## Which biaxial strain in the (0001) plane brings the density of LiFe6Ge3Sn (R3m) to its target value

At what biaxial strain in the (0001) plane does the density of LiFe6Ge3Sn (R3m) come to 7.61 g/cm³, within 0.01 g/cm³? To answer this, we ran calculations with SevenNet-l3i5 in SevenNet at a sequence of settings. Only the settings -2.4, -1.6, -0.8 and 0 % were available for runs, and no values between them have been computed.

The search opened with a run at 0 %, which gave 7.46 g/cm³. Since stretching a crystal usually lowers its density, and the value found so far was too low, the search shifted to -0.8 %, where the result was 7.54 g/cm³.

Drawing a straight line through the two most recent results puts the target near -1.50 %. We therefore chose -1.6 %, which is as close as the settings allow, and found 7.61 g/cm³. Since this is within the tolerance, the search was complete.